### Dependence of the lattice parameter c of BiSbSe3 (R3m) on pressure

For BiSbSe3 (R3m), the pressure yielding a lattice parameter c of 27.265 Å to within 0.080 Å is sought. r2SCAN calculations with VASP are used for this purpose. Calculations were restricted to 0, 2, 4 and 8 GPa.

A value of 28.041 Å results from the initial calculation at 0 GPa. The current value was too high. Given that pressure usually shortens the lattice parameters, a run at 4 GPa was carried out, and 26.834 Å was found.

A straight line through the last two runs reaches the target at about 2.6 GPa. The nearest available setting, 2 GPa, gives 27.223 Å. With this value, the target of 27.265 Å is reached within the tolerance after three runs, and the search was stopped.